At which biaxial strain in the (11-20) plane does the density of LiNbO3 (R-3c) reach 4.61 g/cm³, within 0.01 g/cm³? We answer this with PBE calculations in SIESTA 5.4.2. Our choice is restricted to -3, -2, -1 and 0 %, because these are the only settings at which a run can be done.

At −3 %, the starting point, the result is 4.68 g/cm³.

At this point the value is too high. Recall that stretching a crystal usually lowers its density. Following this, we move to −1 %, which gives 4.55 g/cm³.

A straight line through the last two runs reaches the target at about −1.9 %. The nearest setting available is −2 %, and it gives 4.62 g/cm³.

Since this lies within the tolerance, we stop here.